# Selection by Young's modulus among crystals of space group Pmmm that contain platinum

Which of 9 crystals of space group Pmmm that contain platinum has a Young's modulus of 234.87 GPa, within 3.00 GPa? To answer this, the Young's modulus is computed for each candidate in turn, with PET-OMat-S in UPET. The table below lists the volume per atom of each candidate as obtained in earlier calculations.

```
candidate  volume per atom (Å³)
Mn2Ni5Pt                 11.931
Mn6NiPt5                 14.569
PdPt3                    15.504
Mn2NiPt                  13.646
MnCoPdPt                 13.841
MnFeNi5Pt                11.878
AlCo2Pt                  12.773
MnFePdPt                 14.380
TiAlCoPt                 13.985
```

For crystals of space group Pmmm that contain platinum, a larger volume per atom has in earlier results usually been accompanied by a lower Young's modulus. The next candidate was selected accordingly.

Starting with Mn6NiPt5, the calculated value is 163.48 GPa. The value falls short of the target. The next candidate therefore has a smaller volume per atom: AlCo2Pt, at 12.773 Å³, which gives 192.38 GPa. To raise the result, a candidate with a smaller volume per atom is selected: MnFeNi5Pt (11.878 Å³), giving 234.46 GPa. This crystal is therefore the one sought.